# Data for crystals of space group Cm: locating a given density

Among 13 crystals of space group Cm, one with a density of 4.9 g/cm³ is wanted, to within 0.3 g/cm³. The density is obtained for each candidate in turn with PBE, using the unnamed code. The mean atomic mass of each candidate is already known and is listed below.

```
candidate     mean atomic mass (u)
YAl3O6                        26.6
NiAgAuPd                     117.5
ZnSiO3                        28.3
Y2SiGeO7                      35.5
ZnCdGe2O4                     48.4
ScZn2Al3O8                    27.5
Hf2CN                         95.7
Mg2ZnCdSe4                    67.8
GaAlSb2                       85.1
Y2TaNO8                       41.7
Al3Ga3Bi2As4                  84.0
Sc2Sn2Te5                    107.3
Ge2Pb2TeSe3                  115.5
```

Among crystals of space group Cm, a higher mean atomic mass has mostly gone with a higher density in earlier results, and the choice of candidates is guided by this. First, YAl3O6 is calculated, giving a density of 3.9 g/cm³. The value is too low. A crystal with a higher mean atomic mass is taken next, Y2SiGeO7 (35.5 u), and gives 4.2 g/cm³. A straight line through the last two results puts the target at a mean atomic mass of about 56.3 u. Of the candidates left, ZnCdGe2O4 comes closest (48.4 u), and it gives 5.1 g/cm³. This crystal matches the target within the tolerance and is the one sought.